Looking through crystals of space group I-4m2 that contain arsenic for a given band gap

We're looking among 10 crystals of space group I-4m2 that contain arsenic for one with a band gap of 0.64 eV, give or take 0.08 eV. Each candidate is calculated with PBE0 in VASP, one after the other. One thing to keep in mind: the structures were relaxed beforehand with a different method, r2SCAN.

We start with the mean atomic mass, which is known for all of them.

| candidate | mean atomic mass (u) |
|---|---|
| GaIn2As3 | 87.35 |
| In5As4P | 90.48 |
| In3As2P | 87.55 |
| Sc2AsPO8 | 26.98 |
| Ga3SbAs2 | 80.13 |
| Al3SbAs2 | 58.76 |
| GaInSbAs | 95.31 |
| In5SbAs4 | 99.55 |
| In3SbAs2 | 102.68 |
| In5As4N | 88.78 |

So for crystals of space group I-4m2 that contain arsenic, the earlier results suggest a rule: when the mean atomic mass is higher, the band gap is mostly smaller. We use that to pick candidates.

1. First we calculate Al3SbAs2. The result is 2.54 eV.
2. We're over the target, so the next candidate should have a higher mean atomic mass. Ga3SbAs2 has 80.13 u, and it comes out at 1.48 eV.
3. The linear estimate says a mean atomic mass of about 97.06 u. The best match left is GaInSbAs, with 95.31 u, and it comes out at 0.65 eV.

So this crystal is the match, and the search ends after three runs.